The question is which of 8 crystals that contain aluminium reaches a minimum direct gap of 2.12 eV, within 0.06 eV. We answer it by calculating one candidate after the other with PBE0 in PySCF. The atomic positions and cell shapes come from an earlier relaxation with LDA. We start from the mean atomic mass of the candidates, known in advance and given in the following table.

| candidate | mean atomic mass (u) |
|---|---|
| Al4AsP3 (Amm2) | 34 |
| AlIn3As4 (Cm) | 84 |
| Al2BiSb (P-4m2) | 96 |
| AlAs (wurtzite) | 51 |
| Al2AsP (Pmn2_1) | 40 |
| AlSb (zinc blende) | 74 |
| Al3BN4 (P3m1) | 18 |
| AlIn2Sb3 (P3m1) | 104 |

Among crystals that contain aluminium, a higher mean atomic mass has mostly gone together with a smaller minimum direct gap in earlier results, and this guides our choice.

1. We begin with AlIn2Sb3, for which the calculation gives 1.76 eV.
2. The result is below the target. We therefore try Al2BiSb, with a lower mean atomic mass of 96 u, and obtain 2.09 eV.

This crystal meets the requirement, which completes the search.